The aim is to find, among 16 films that contain gallium, a crystal with an electron affinity of 3.64 eV, accepted within 0.06 eV. Each candidate is calculated separately with PBEsol, using Quantum ESPRESSO.

Before the search begins, the band gap of each candidate is taken from earlier calculations and listed in the table that follows.

| candidate | crystal structure | film | band gap (eV) |
|---|---|---|---|
| Al2GaN3(010) | Imm2 | 9.4 Å | 2.222 |
| LiGaO2(010) | Pna2_1 | 9.6 Å | 2.855 |
| AgGaS2(110) | I-42d | 4.0 Å | 2.496 |
| AlGaS3(010) | Cm | 3.6 Å | 1.384 |
| AlGa4As4P(100) | Imm2 | 6.0 Å | 0.201 |
| Ga2InP3(100) | I-4m2 | 5.9 Å | 0.236 |
| Al2GaP2N(11-20) | P3m1 | 7.3 Å | 1.368 |
| AlGaInSb3(010) | Imm2 | 4.4 Å | 0.831 |
| ScGaHgO4(11-20) | R3m | 8.3 Å | 1.561 |
| Ga4InSb4P(010) | Cm | 4.3 Å | 1.077 |
| Al2Ga3P4N(11-20) | R3m | 3.7 Å | 2.261 |
| GaTlAsP(11-20) | R3m | 4.1 Å | 1.169 |
| ScAlGaN3(110) | I4mm | 4.3 Å | 1.296 |
| Ga5As2P3(110) | – | 10 Å, As at the surface | 0.721 |
| GaIn2AsN2(11-20) | P3m1 | 5.4 Å | 0.171 |
| Al3GaO6(11-20) | R-3 | 9.7 Å | 3.136 |

Previous results for films that contain gallium point to a common trend, in which candidates with a larger band gap mostly have a smaller electron affinity. This trend is used to pick the next candidate.

Starting with Al2GaP2N(11-20), the calculated electron affinity is 4.26 eV. The last result exceeds the target, so AgGaS2(110) is calculated next, with a larger band gap of 2.496 eV. It gives 3.80 eV. From the last two points, a straight line predicts a band gap of roughly 2.888 eV. The nearest remaining crystal is LiGaO2(010), with 2.855 eV. It yields 3.68 eV. The search is complete after three runs, because this crystal matches the target within the tolerance.